One at a time, candidates from 12 crystals of space group P4/mmm that contain nickel are calculated with LDA in Quantum ESPRESSO 7.5 until one shows a density of states near the Fermi level of 0.86 states/eV per atom, within 0.04 states/eV per atom. The structures entering these calculations are those obtained earlier by relaxation with PBEsol. The candidates and their known mean atomic masses are as follows.

```
candidate,mean atomic mass (u)
CoNi6Pt,75.77
Al2NiRu,53.43
NiIr,125.46
Al2CoNi,42.90
MnCoNi6,58.25
FeNi5Pt2,92.43
Fe6CoNi,56.59
Co2NiPt4Ir,143.64
Fe2NiPt,91.37
NiPd,82.56
Fe6NiPt,73.61
NiPtRu2,113.98
```

For crystals of space group P4/mmm that contain nickel, previous results indicate that the density of states near the Fermi level is mostly higher where the mean atomic mass is higher. The search uses this to select candidates.

1. Al2CoNi is taken first, with a result of 0.57 states/eV per atom.
2. This is too low, so a crystal with a higher mean atomic mass comes next: MnCoNi6, with a mean atomic mass of 58.25 u. It gives 1.22 states/eV per atom.
3. The last two results, joined by a straight line, point to a mean atomic mass of about 49.75 u. The next candidate is Al2NiRu, whose mean atomic mass of 53.43 u comes closest, and it gives 0.34 states/eV per atom.
4. The value falls short of the target, so the search moves to a higher mean atomic mass, taking Fe6CoNi (56.59 u). Its result is 0.88 states/eV per atom.

With this result the search is complete after four runs, and this crystal is the one sought.